### Search over strain along [010] under uniaxial stress for a given transverse strain of Ga3As2P (Cm)

The question is at which strain along [010] under uniaxial stress the transverse strain of Ga3As2P (Cm) comes to -0.449 %, within 0.040 %. The runs use PBE in VASP. Calculations can be done at -2, -1, +1 and +2 % and at no other setting.

Start at -1 %. The run gives 0.215 %. Result so far: too high. From physics, a crystal that is stretched in one direction usually shrinks across it. The search therefore continues with +1 %, which gives -0.215 %. A straight line through the last two runs reaches the target at about +2.1 %. The nearest available setting is +2 %. It gives -0.433 %. This lies within the tolerance. The search is complete after three runs.

The runs are collected in the table below. The order is that of execution.

| strain (%) | transverse strain (%) |
|---|---|
| -1 | 0.215 |
| 1 | -0.215 |
| 2 | -0.433 |